The exercise asked at which strain along [001] under uniaxial stress the mean nearest-neighbour distance of Ru2Si3 (P-4c2) reached 2.3139 Å, within 0.0007 Å. Calculations with PBEsol in VASP were used to answer it. Calculations were limited to the settings -4.5, -3, -1.5 and 0 %.

We began at 0 % and obtained 2.3203 Å. The result so far was too high. Since stretching a crystal usually moves its atoms apart, the next run used -1.5 %, which gave 2.3161 Å. Moving the right way but not far enough, we took a further step to -3 %. It gave 2.3126 Å. The runs for -3 % and -1.5 %, neighbours among the available settings, lay on either side of 2.3139 Å. Both were outside the tolerance, so no setting was found. The nearer result was 2.3126 Å for -3 %. Along a straight line between the two results, the target would have been reached at about -2.4 %.